A target band gap among crystals that contain gallium

The search looks among 9 crystals that contain gallium for one with a band gap of 1.24 eV, within 0.10 eV. Each candidate is calculated in turn with LDA in Quantum ESPRESSO. The crystal structures had been relaxed with PBEsol before these calculations. Each candidate's mean atomic mass is known beforehand, as listed below.

\begin{tabular}{lr}
\hline
candidate & mean atomic mass (u) \\
\hline
GaAs (wurtzite) & 72 \\
Cr2AlGaO6 (R3) & 30 \\
GaInO3 (R32) & 47 \\
GaP (wurtzite) & 50 \\
Mg3ScGaO6 (R3m) & 26 \\
GaCdCu (Pmmm) & 82 \\
Al2GaN3 (P-3m1) & 28 \\
Ga4InSb5 (R3m) & 100 \\
AlGaHgSe2 (C2/m) & 91 \\
\hline
\end{tabular}

The search was guided by earlier results for crystals that contain gallium. In these, the band gap is mostly smaller where the mean atomic mass is higher.

The first calculation, for GaAs, gives 0.26 eV.

This falls short of the target. GaInO3 is chosen next, since its mean atomic mass of 47 u is lower. The result is 1.61 eV.

A linear estimate from the last two results gives a mean atomic mass of about 54 u. The closest remaining crystal is GaP, at 50 u. Its result is 1.21 eV.

The crystal meets the condition. The search took three runs.